We want to find the pressure at which Cu2O (Pn-3m) has a density of 6.25 g/cm³, give or take 0.02 g/cm³. To do so, we run calculations with rigid-ion Morse in LAMMPS. The calculations can only be carried out at a fixed set of settings, namely 0, 3, 6 and 9 GPa.

The search opens at 6 GPa, with a result of 6.39 g/cm³. With the current result too high, physics offers a clear hint: pressure raises the density. Following that hint, the search moves to 0 GPa, which gives 6.10 g/cm³. Drawing a straight line through the two most recent results points to about 3.1 GPa. We take the closest setting, 3 GPa, and get 6.26 g/cm³. That result lies within the tolerance, and the search ends here, after three runs.